# The share of Pd replaced by Ni at which Pd4Pt2Si3 (Amm2) reaches a chosen volume per atom

The question is which share of Pd replaced by Ni gives Pd4Pt2Si3 (Amm2) a volume per atom of 12.4 Å³, to within 0.1 Å³, and it is answered by r2SCAN calculations in VASP. Here the available settings are 0, 25, 50, 75 and 100 %, and results exist for no others.

Starting at 50 %, the result is 13.5 Å³. This is too high, and with a single run it is not clear which way to go, so a second run is made at 75 %. It gives 13.0 Å³.

The last step went the right way but not far enough, so the next run is at 100 %, further on. It gives 12.5 Å³. With 12.5 Å³ at 100 %, the target of 12.4 Å³ is met, and the search ends after three runs.